For Ti3TaSi4 (Pmmm), the strain along [100] under uniaxial stress is varied until the transverse strain is −0.27 % within 0.05 %. Each run is a PBEsol calculation in Quantum ESPRESSO 7.5. We can run at -1.6, -0.8, +0.8 and +1.6 %, nothing in between.

At +1.6 % the result is −0.55 %.

A crystal that is stretched in one direction usually shrinks across it. With the current value too low, that points to +0.8 %, which gives −0.27 %.

Close enough to −0.27 %, and the search stops here.